In this section, 10 crystals that contain gallium were searched for one with a transverse speed of sound of 3.101 km/s to within 0.080 km/s. The runs were made one after another with SevenNet-l3i5 in SevenNet 0.13.0. Before the search, the mean atomic mass of every candidate was available. These values are listed in the table that follows.

| candidate | structure | mean atomic mass (u) |
|---|---|---|
| Al5GaN6 | R3 | 24 |
| AlGaIn2O6 | P-6m2 | 42 |
| Al3Ga2In2P7 | I-4m2 | 48 |
| Al10GaInAs12 | Amm2 | 56 |
| GaInSb2 | C222 | 107 |
| Al2GaIn5P8 | Fmm2 | 59 |
| Al2GaInSbN3 | P1 | 50 |
| Ga4CO4 | Cmc2_1 | 39 |
| AlGa5N6 | Cm | 38 |
| YGa3Cu4O8 | C2/m | 43 |

Previous results had indicated that, among crystals that contain gallium, a higher mean atomic mass usually meant a lower transverse speed of sound, and candidates were chosen with this in view. Starting with GaInSb2, the calculation gave 1.548 km/s. Too low a value led to Al2GaIn5P8, whose mean atomic mass of 59 u was lower. The calculation gave 3.062 km/s. The crystal examined last was accordingly the one being looked for.